### Crystals of space group P4/nmm that contain fluorine: selection by elastic constant C11

Which of 10 crystals of space group P4/nmm that contain fluorine has an elastic constant C11 of 107.56 GPa, within 2.00 GPa? To answer this, the elastic constant C11 is computed with PET-OMAD-S, using UPET, for one candidate at a time. The following table summarizes the mean nearest-neighbour distance of the candidates, as obtained in earlier calculations.

| candidate | mean nearest-neighbour distance (Å) |
|---|---|
| CaZnSbF | 2.5358 |
| BaCuSF | 2.4929 |
| PbBrF | 2.7495 |
| SrBrF | 2.7244 |
| BaIF | 2.9653 |
| SrClF | 2.6660 |
| CaZnAsF | 2.4414 |
| SrZnSbF | 2.6040 |
| BaBrF | 2.8905 |
| SrIF | 2.7837 |

In earlier results for crystals of space group P4/nmm that contain fluorine, those with a larger mean nearest-neighbour distance mostly had a lower elastic constant C11. The search relies on this trend when choosing candidates.

The search begins with BaBrF, and the calculation gives 64.05 GPa. This is too low, so the next candidate should have a smaller mean nearest-neighbour distance: SrZnSbF, with 2.6040 Å. It gives 97.41 GPa. A linear estimate from the last two results suggests a mean nearest-neighbour distance of roughly 2.5168 Å. The closest remaining candidate is CaZnSbF (2.5358 Å), which yields 108.02 GPa. This is close enough to the target of 107.56 GPa, and the search among the crystals ends here.